**Matching a target ionisation energy among films with (010) faces**

We look for an ionisation energy of 5.818 eV, within 0.100 eV, among 12 films with (010) faces. Each candidate is calculated in turn with PBE in Quantum ESPRESSO. Before these calculations, the structures had been relaxed with PBEsol. Here are the band gaps of all candidates, taken from earlier calculations.

```
candidate,crystal structure,film,band gap (eV)
ZrHfS4(010),P2_1/c,12.5 Å,1.0
RuP2(010),Pnnm,11.7 Å,0.5
Ga3AlN4(010),Cm,7.9 Å,2.0
RuAs2(010),Pnnm,12.3 Å,0.3
Ba2CuO3(010),Immm,8.2 Å,0.7
CdAs(010),–,"8 Å, As at the surface",0.7
TiO2(010),Pbcn,11.0 Å,2.7
Nb2O5(010),Pmmn,12.9 Å,1.2
PbCO3(010),Pnma,10.3 Å,3.5
Al2InP3(010),Imm2,5.9 Å,0.4
Sb4Te3Se3(010),C2/m,8.3 Å,0.7
NbAlO4(010),Pnc2,11.5 Å,3.0
```

In previous results for films with (010) faces, the ionisation energy is mostly higher when the band gap is larger. That trend guides which candidate to try.

The search begins with Al2InP3(010), whose ionisation energy is 5.547 eV. That is below the target, so the next candidate has a larger band gap: Ba2CuO3(010), at 0.7 eV. It gives 3.092 eV. The calculation for Ba2CuO3(010) moved away from the target. The band gap does not decide everything, and the search continues from here. Since the value lies below the target, we take PbCO3(010), whose band gap is larger at 3.5 eV. Its result is 6.737 eV. From the last two results, a straight line meets the target at a band gap of roughly 2.8 eV. Among those left, TiO2(010) is nearest with 2.7 eV, and its result is 7.120 eV. TiO2(010) does not follow the rule of thumb: its result is further from the target. Other factors besides band gap play a part, so we go on. Since the value lies above the target, we take Nb2O5(010), whose band gap is smaller at 1.2 eV. Its result is 5.752 eV. Since this lies within the tolerance, the search ends with this crystal.